### Ge3SnTe2Se2 (Pm): finding the biaxial strain in the (001) plane that gives a chosen mean nearest-neighbour distance

For Ge3SnTe2Se2 (Pm), the mean nearest-neighbour distance depends on the biaxial strain in the (001) plane. Runs with rev-vdW-DF2 in VASP are used to find where it equals 2.6950 Å, within 0.0005 Å. Only the settings -3, -2, -1 and 0 % can be computed.

At 0 %, the calculation yields 2.7029 Å. The current value is too high. Since stretching a crystal usually moves its atoms apart, the setting should move accordingly. The next run uses -1 %. Its value is 2.6993 Å.

A linear estimate from the last two runs puts the target near -2.2 %. We run at -2 %, the closest available setting, and obtain 2.6951 Å. The result falls within the tolerance around the target. The search is complete after three runs.